### Screening crystals that contain boron for a given minimum direct gap

Among 12 crystals that contain boron, I searched for one whose minimum direct gap equals 1.026 eV to within 0.200 eV, using r2SCAN+D3(BJ) calculations in GPAW 26.7.0, one candidate at a time. Earlier calculations provide the formation energy for each candidate, as listed in the following table.

```
candidate,structure,formation energy (eV/atom)
InB4As2N3,Cm,-0.18
B4AsN3,P-6m2,0.18
B4PN3,R-3m,-0.80
B4PN3,P-6m2,-0.30
AlB4P2N3,Cm,-0.54
B2AsN,Cmm2,0.04
ScB7N8,Cm,-1.20
AlB7P8,Fmm2,0.07
AlB5N6,P-62m,-1.18
Al3B5N8,Amm2,-0.99
AlBSbAs,R3m,-0.05
RbBe2BO3F2,R32,-3.02
```

Among crystals that contain boron, a higher formation energy has mostly gone with a smaller minimum direct gap in earlier results, and I chose candidates accordingly.

Starting with B4PN3 (R-3m), I obtain 3.214 eV. To bring the result down, I turned to AlB7P8, which has a higher formation energy of 0.07 eV/atom. Its result is 0.918 eV. That is within the tolerance of the target, and I stopped the search at this crystal.